Among 11 crystals with the rock-salt structure, one with a bulk modulus of 205.55 GPa, within 5.00 GPa, is sought. The bulk modulus is calculated for one candidate at a time at the rev-vdW-DF2 level with CP2K. The mean nearest-neighbour distance of each candidate, as known from earlier calculations, is listed in the following table.

```
candidate	mean nearest-neighbour distance (Å)
CaO	2.4102
CsH	3.1784
SrO	2.5977
YAs	2.9062
ScN	2.2479
InN	2.3594
SrTe	3.3442
YP	2.8276
BaTe	3.5185
CdO	2.3806
CaTe	3.1792
```

In previous results for crystals with the rock-salt structure, the mean nearest-neighbour distance and the bulk modulus tend to move in opposite directions, so a larger mean nearest-neighbour distance is taken to indicate a lower bulk modulus when candidates are selected.

1. The search begins with YAs, for which a bulk modulus of 79.37 GPa is calculated.
2. Since this result is too low, a crystal with a smaller mean nearest-neighbour distance is selected next: ScN, with 2.2479 Å, which gives 205.38 GPa.

A value of 205.38 GPa is obtained for ScN, which meets the target of 205.55 GPa, and the search is concluded after two runs.